I ask at which share of In replaced by Pd the mean nearest-neighbour distance of InCoCuAg (P3m1) reaches 2.576 Å, within 0.004 Å, and answer this with PBEsol calculations in VASP 6.6.1. Calculations were feasible at 0, 33.3, 66.7 and 100 % and at no other setting.

A first calculation at 66.7 % results in 2.519 Å. The value so far falls short of the target. To find the right direction, I make a second run at 33.3 % and find 2.541 Å. The change was in the right direction yet too small. I move further, to 0 %, and obtain 2.574 Å. The result agrees with 2.576 Å within the tolerance, which concluded the search. In total I made three runs.